We want to find the share of Ga replaced by In at which AlGa3P4 (Pmm2) has a band gap of 1.624 eV, give or take 0.030 eV. To get there we run PBE calculations in VASP. The list of possible settings is short: 0, 33.3, 50, 83.3 and 100 %. Nothing outside that list can be run.

A first run at 83.3 % gives 1.040 eV. That falls short of the target. Since one run can't show the direction, we also try 50 %, which gives 1.351 eV.

If we draw a straight line through the last two points, it hits the target near 21 %. So we run at 33.3 %, the closest available setting, and get 1.554 eV. We keep going in the same direction, to 0 %, since the last step didn't reach the target. The result is 1.618 eV. Close enough, so no further runs are needed.